The mean nearest-neighbour distance of Pt2SiGe (Pmn2_1) depends on the biaxial strain in the (010) plane. Using PBE in GPAW, we search for the setting that brings it to 2.4807 Å, within 0.0005 Å. Runs are available at -1, -0.5, 0, +0.5 and +1 % and at no other settings.

The run at 0 % serves as a starting point and gives 2.4831 Å.

Too high so far. To find out which way the value moves, we try -0.5 % and obtain 2.4856 Å.

A straight line through the last two runs reaches the target at about +0.48 %. The nearest available setting is +0.5 %, which gives 2.4807 Å.

Since this is within the tolerance, the search is complete.

The runs described in this section are listed below in chronological order.

```
strain (%),mean nearest-neighbour distance (Å)
0,2.4831
-0.5,2.4856
0.5,2.4807
```